We now ask which of 11 crystals of space group R3m that contain selenium has a maximum zone-centre phonon frequency without LO shift of 184.58 cm⁻¹, within 8.00 cm⁻¹, calculating the maximum zone-centre phonon frequency without LO shift for one candidate at a time with PBEsol in the unnamed code.

Earlier calculations provide the bulk modulus for each of the candidates, and we collect these values in the table that follows.

<table>
<tr><th>candidate</th><th>bulk modulus (GPa)</th></tr>
<tr><td>Cd4HgTe3Se2</td><td>44.6</td></tr>
<tr><td>Cd5Te4Se</td><td>42.8</td></tr>
<tr><td>Zn5Te2Se2S</td><td>59.2</td></tr>
<tr><td>MgInAsSe</td><td>50.6</td></tr>
<tr><td>ZnAl4As4Se</td><td>70.3</td></tr>
<tr><td>Cd5Se4S</td><td>53.6</td></tr>
<tr><td>ZnHgTeSe</td><td>50.9</td></tr>
<tr><td>Zn3Be2SeS4</td><td>80.4</td></tr>
<tr><td>CuGeAsSe</td><td>72.2</td></tr>
<tr><td>Zn5TeSeS3</td><td>67.5</td></tr>
<tr><td>GeSnSeS</td><td>48.9</td></tr>
</table>

For crystals of space group R3m that contain selenium, earlier results suggest that the bulk modulus and the maximum zone-centre phonon frequency without LO shift tend to rise together: a higher bulk modulus mostly comes with a higher maximum zone-centre phonon frequency without LO shift. This helps us choose among the candidates. For the first candidate, Cd5Se4S, the maximum zone-centre phonon frequency without LO shift comes to 273.47 cm⁻¹. Since the result is too high, Cd4HgTe3Se2 comes next. Its bulk modulus of 44.6 GPa is lower. The calculation gives 182.31 cm⁻¹. Since this is within the tolerance of the target, this crystal is the one we were looking for.